The aim is a lattice parameter b of 4.503 Å for W5Mo (Cmmm), within 0.001 Å, and the share of W replaced by Ta needed for it is determined by calculation (EAM, LAMMPS). For this question, results can be obtained at 0, 5, 10 and 20 % only.

A first run was made at 0 %, giving 4.475 Å. Since the first run, at an extreme setting, gave a value that was too low, the settings on one side only are left. The next run is made with 10 %, giving 4.490 Å.

Drawing a straight line through the last two results gives about 18.7 % for the target. At 20 %, the nearest setting available, 4.503 Å was found. This agrees with the target of 4.503 Å within the tolerance. The search is therefore completed, after three runs.